The task was to identify which of 12 crystals that contain copper has a formation energy of 0.35 eV/atom within 0.06 eV/atom. The formation energy was computed successively for individual candidates with PBEsol in Quantum ESPRESSO.

For each candidate, the mean nearest-neighbour distance is already available from earlier calculations and is given in the table below.

| candidate | structure | mean nearest-neighbour distance (Å) |
|---|---|---|
| CsTiCuN2 | P-4m2 | 2.21 |
| CuRu | WC type | 2.60 |
| TiCuAgRu | P4mm | 2.57 |
| Ni2Cu2Ir | I4/mmm | 2.47 |
| CoCuAg2 | P2/m | 2.66 |
| ScCu2PS2 | I4/mmm | 2.39 |
| LiLaCu2P2 | P-3m1 | 2.49 |
| Mn4Cu4As3P | Amm2 | 2.37 |
| NaNb2CuO6 | R3 | 1.96 |
| Al2CuAsSe2 | I-4m2 | 2.41 |
| Al3CoCu | I4mm | 2.49 |
| AlCo2CuO4 | C2/m | 1.88 |

Among crystals that contain copper, a larger mean nearest-neighbour distance has mostly been found together with a higher formation energy in earlier results, and the selection of candidates was guided accordingly. The search started with TiCuAgRu, whose formation energy comes out as -0.12 eV/atom. With the value below the target, the search moved to CoCuAg2, a crystal with a larger mean nearest-neighbour distance (2.66 Å), which gives 0.35 eV/atom. As this value matches the target within the tolerance, the search ends with this crystal, after two runs in total.